### Worked exercise: searching sheets that contain tin for a given electron affinity

There are 12 candidates, all of them sheets that contain tin. We want one with an electron affinity of 2.44 eV, accurate to 0.10 eV. The calculations use rev-vdW-DF2, run in VASP. Earlier calculations give the band gap of each candidate. The table below lists these values.

```
candidate                      form  band gap (eV)
SnPbO2                 single layer          2.421
GeSnSb4Te8             single layer          0.550
GeSnSe4                single layer          0.189
SnO                        5 layers          0.405
SnPS3                  single layer          1.703
Pt2SnS6                    2 layers          1.237
GeSnO2                 single layer          1.771
ZrSnF6                 single layer          4.878
CdSnP2S6                   3 layers          1.522
ZrSn2S6                single layer          0.898
HfSn2S6                single layer          0.949
SnBiSbTe4   turned 180°, Te over Sb          0.477
```

Among sheets that contain tin, a larger band gap mostly goes with a smaller electron affinity. This is known from earlier results. It helps us choose the next candidate. Step 1: calculate ZrSn2S6. The result is 5.88 eV. Too high. Next comes ZrSnF6, with a larger band gap of 4.878 eV. It yields 2.25 eV. The result falls short of the target. The next candidate should have a smaller band gap. We take SnPbO2, whose band gap is 2.421 eV, and obtain 2.43 eV. The tolerance is met. We have found the crystal after three runs.